In this example we search 10 crystals of space group I-4m2 for a band gap of 1.187 eV, allowing 0.050 eV, and we calculate the band gap of one candidate at a time with PBE in Quantum ESPRESSO 7.5. The starting point for these calculations was a set of structures already relaxed with LDA.

For each candidate the mean atomic mass is already known, as the following table shows.

```
candidate	mean atomic mass (u)
GeBiSbTe4	130.54
Mg2CdHg2Te5	120.02
GeBiSbSe4	102.75
Ga5As3P2	63.53
LaNbGe2O8	42.09
GeBiSbS4	75.94
Mg2CdHg2S5	72.25
AlIn6P7	66.62
InGeBiS4	74.95
Mg2CdHg2Se5	95.71
```

Among crystals of space group I-4m2, a higher mean atomic mass has mostly gone together with a smaller band gap in earlier results. We use this trend to decide which candidate to try next.

For the first candidate, Mg2CdHg2S5, the band gap comes to 0.995 eV. Since the value is too low, the search turns to a lower mean atomic mass, choosing AlIn6P7 (66.62 u). It gives 1.031 eV. A linear estimate from the last two results places the target near a mean atomic mass of 42.22 u. Among those left, LaNbGe2O8 comes closest with 42.09 u, and the calculation gives 2.608 eV. By a linear estimate from the last two results, the target should lie at a mean atomic mass of about 64.19 u. The candidate left that comes nearest is Ga5As3P2, with 63.53 u, and its result is 1.174 eV. That falls within the tolerance, so the search ends here with this crystal after four runs.